To identify a crystal with a Young's modulus of 37 GPa (tolerance 9 GPa) among 11 crystals that contain aluminium, PBEsol calculations were run in VASP 6.6.1 for one candidate at a time.

For each candidate, the mean nearest-neighbour distance was already available from earlier calculations and is listed here.

| candidate | mean nearest-neighbour distance (Å) |
|---|---|
| Al3GaSb4 (I-42m) | 2.6594 |
| AlGa2AsP2 (P3m1) | 2.3727 |
| BaAl2Te4 (I422) | 2.7686 |
| Al3Ga2AsP4 (Cm) | 2.3710 |
| Al4CoRu3 (Im-3m) | 2.5511 |
| MnCr3AlGa (P4mm) | 2.4184 |
| InAlSb2 (R3m) | 2.7066 |
| Al2GaCd3As3Se3 (Cm) | 2.4846 |
| AlGaBP3 (P3m1) | 2.1633 |
| AlGa3P4 (R3m) | 2.3561 |
| AlCuO2 (P6_3/mmc) | 1.8685 |

The choice was guided by earlier results for crystals that contain aluminium, in which a larger mean nearest-neighbour distance mostly went with a lower Young's modulus.

1. For MnCr3AlGa, the first crystal calculated, the result was 297 GPa.
2. Since the value exceeded the target, the next candidate had a larger mean nearest-neighbour distance. This was BaAl2Te4 (2.7686 Å), which gave 40 GPa.

This matched the target of 37 GPa within the tolerance, so this crystal was the one being looked for.